# Screening crystals that contain silicon for a set formation energy

The task is to find, among 10 crystals that contain silicon, a crystal with a formation energy of -0.6654 eV/atom give or take 0.0400 eV/atom. We work through the candidates one by one, using WC in SIESTA. Earlier calculations give us a starting point: the volume per atom of each candidate, shown in the table below.

| candidate | volume per atom (Å³) |
|---|---|
| SiGe (zinc blende) | 21.767 |
| TiNiSi2 (P4/mmm) | 12.491 |
| Zn4Si2GeSnN8 (P1) | 11.404 |
| NbMoSi4 (Cmmm) | 13.976 |
| Co3Ni2Si10 (I4/mmm) | 12.778 |
| Si3N4 (Fd-3m) | 8.380 |
| ZrTaSiN (R3m) | 14.482 |
| CoNiSi2 (Pmn2_1) | 11.738 |
| Si2GeC (R3m) | 15.047 |
| Ni2Pt2SiGe (P4mm) | 13.181 |

We can use what earlier results tell us about crystals that contain silicon. In these, the ones with a larger volume per atom mostly also have a higher formation energy, and this steers the search. We begin with Si2GeC, which gives 0.3354 eV/atom. The value lies above the target, so we turn to Si3N4, whose volume per atom of 8.380 Å³ is smaller. It comes out at -1.3113 eV/atom. From a straight line through the previous two results, the target should sit at a volume per atom near 10.995 Å³. The best match left is Zn4Si2GeSnN8, whose volume per atom is 11.404 Å³, and it gives -0.6453 eV/atom. So this crystal is the one we were searching for, and we can stop here.